The search covers 9 crystals that contain caesium, with the goal of a band gap of 0.886 eV within 0.100 eV. One candidate at a time is calculated with PBE, run in VASP.

The formation energy of each candidate is already known from earlier calculations and is listed in the table below.

| candidate | formation energy (eV/atom) |
|---|---|
| CsAu3SbCl (P3m1) | −0.36 |
| Cs2Ni2PdSe4 (C2/m) | −0.70 |
| Cs2Se3 (Cmc2_1) | −0.84 |
| Cs3Br2Cl (P-6m2) | −1.89 |
| CsRbNa2H4O4 (Cm) | −1.27 |
| Cs2BaZrS4 (P-3m1) | −1.30 |
| Cs3ICl2 (P-6m2) | −1.84 |
| Cs2CdCl4 (I4/mmm) | −1.67 |
| Cs2Ca2Br3Cl3 (P-6m2) | −2.17 |

The search is guided by a trend seen in earlier results for crystals that contain caesium, where a higher formation energy mostly comes with a smaller band gap.

Starting with Cs3ICl2, we obtain 3.687 eV.

To bring the value down toward the target, we move to a higher formation energy with Cs2Se3, whose formation energy is −0.84 eV/atom. Its result is 0.763 eV.

The value is below the target. The next candidate therefore has a lower formation energy: CsRbNa2H4O4, at −1.27 eV/atom, gives 2.443 eV.

After three runs, the search ends without a match. The results so far, taken together with the rule that guided the search, indicate that the wanted crystal should have a formation energy between −1.27 eV/atom and −0.84 eV/atom. None of the untried candidates falls in that range, however. The closest result was that of Cs2Se3, at 0.763 eV.